### Adjusting the share of Si replaced by Sn to reach a required lattice parameter c of Si2GeN4 (Pm)

A lattice parameter c of 8.472 Å, within 0.004 Å, is targeted for Si2GeN4 (Pm) by varying the share of Si replaced by Sn. All runs were made in VASP 6.6.1 with PBEsol. It should be kept in mind that calculations are possible at 0, 25, 50, 75 and 100 % and at no other settings.

A first calculation was made at 50 %, giving 8.282 Å. Too low a value is obtained. To find the direction, a further run was made at 100 %, with a result of 8.483 Å. The target is bracketed by 50 % and 100 %. At 75 %, which lies between them, 8.473 Å is obtained. The target of 8.472 Å is thus met within tolerance, and the search stops here.

A summary of all runs, in the order of execution, is given here.

<table>
<tr><th>share replaced (%)</th><th>c (Å)</th></tr>
<tr><td>50</td><td>8.282</td></tr>
<tr><td>100</td><td>8.483</td></tr>
<tr><td>75</td><td>8.473</td></tr>
</table>